We searched 12 crystals of space group R-3m for a mean nearest-neighbour distance of 1.97 Å (within 0.03 Å). The mean nearest-neighbour distance of each candidate was computed in turn with vdW-DF-C09 in SIESTA 5.4.2.

For guidance we list the known mean atomic mass of each candidate:

| candidate | mean atomic mass (u) |
|---|---|
| MgZnTe2 | 86.22 |
| PtRh | 149.00 |
| Bi | 208.98 |
| GaHgSe2 | 107.06 |
| KYS2 | 48.03 |
| Bi2Se3 | 130.97 |
| Ti5Al2C3 | 32.93 |
| Hf5Al2C3 | 98.24 |
| Zr5Al2C3 | 54.61 |
| LiAlO2 | 16.48 |
| ZrTe2 | 115.47 |
| GaAgO2 | 52.40 |

Earlier results for crystals of space group R-3m show that those with a higher mean atomic mass mostly have a larger mean nearest-neighbour distance, and we use this to guide the choice among them.

First in line is GaHgSe2. Its mean nearest-neighbour distance is 2.76 Å. This is too high, so we turn to a crystal with a lower mean atomic mass: LiAlO2, whose mean atomic mass is 16.48 u. It gives 1.98 Å. The result falls within the tolerance, so this is the crystal the search was after.